Exercise: search 9 crystals that contain lithium for an electronic permittivity of 3.57. The tolerance is 0.20. We calculate one candidate at a time with LDA in Quantum ESPRESSO 7.5. Before these calculations, all structures had been relaxed with PBE. We already know the band gap for every candidate from earlier calculations. They are collected in the following table.

| candidate | band gap (eV) |
|---|---|
| Li2ZrN2 (P-3m1) | 1.636 |
| Li2O (antifluorite) | 4.809 |
| LiI (wurtzite) | 4.062 |
| Na3LiH4 (Pm-3m) | 3.308 |
| LiBr (wurtzite) | 4.545 |
| LiNbO2 (P6_3/mmc) | 1.602 |
| Li4SO (P4/mmm) | 2.608 |
| Li2PdO2 (Immm) | 1.067 |
| Li2HfN2 (P-3m1) | 1.795 |

We can use a trend found in earlier results for crystals that contain lithium. In these crystals, the electronic permittivity is mostly lower where the band gap is larger. That guides our choice. The first candidate is Li2O. Its electronic permittivity comes out as 2.93. Too low. Next comes LiBr, with a smaller band gap of 4.545 eV. It yields 2.81. This is unexpected. The result for LiBr is further from the target, although its band gap pointed the other way. Other factors besides the band gap must matter. We carry on. We are below the target. We therefore move to a smaller band gap. The candidate LiI has 4.062 eV and gives 3.21. We draw a straight line through the last two results. It reaches the target near a band gap of 3.627 eV. The closest candidate left is Na3LiH4 (3.308 eV), which gives 3.50. This lies within the tolerance. The search therefore stops at this crystal.